This section seeks the biaxial strain in the (100) plane that brings the minimum direct gap of WMoSe4 (Pmma) to 1.17 eV within 0.01 eV, using a series of PBE+D3(BJ) calculations in GPAW. The set of settings at which calculations were possible is limited to -2, -1, 0, +1 and +2 %.

A first run is made at 0 %, giving 1.05 eV.

Being too low, the first value calls for a second run, since the appropriate direction cannot be inferred from one result. At +1 %, the value is 1.12 eV.

Drawing a straight line through the two most recent results suggests about +1.7 %. The run is therefore made at +2 %, the nearest available setting, and yields 1.17 eV.

The target is thus reached within the tolerance, and the search ends here.